At which pressure does LiAl2Ni (Heusler) reach a maximum zone-centre phonon frequency without LO shift of 480 cm⁻¹, within 2 cm⁻¹? This is answered with PBE calculations in Quantum ESPRESSO. Only the settings 0, 2, 4 and 8 GPa are available for calculation.

Starting at 0 GPa, the result is 471 cm⁻¹.

A value that is too low at the end of the range leaves only one direction open. This was the case for the first run. The next run used 2 GPa. The calculation gave 481 cm⁻¹.

This result matches the target of 480 cm⁻¹ within the tolerance. The search ends here, after two runs.